Biaxial strain in the (0001) plane and the band gap of SiSn (wurtzite)

Question: at which biaxial strain in the (0001) plane does the band gap of SiSn (wurtzite) reach 0.28 eV, within 0.02 eV? Calculations with mBJ in VASP answer it. The atomic positions and cells were relaxed with r2SCAN before this step. Only the following settings are available: 0, +1, +2 and +3 %.

The first run is at 0 %. It gives 0.72 eV. The first run used a setting at one end of the range. Its result was too high. Only settings on one side remain. The next run uses +2 % and gives 0.43 eV. A straight line through the last two runs reaches the target at about +3.0 %. The nearest available setting is +3 %. It gives 0.28 eV. The result is close enough to the target 0.28 eV. No further run is needed.

The table lists all runs described above, in the order they were made.

```
strain (%)  band gap (eV)
0                    0.72
2                    0.43
3                    0.28
```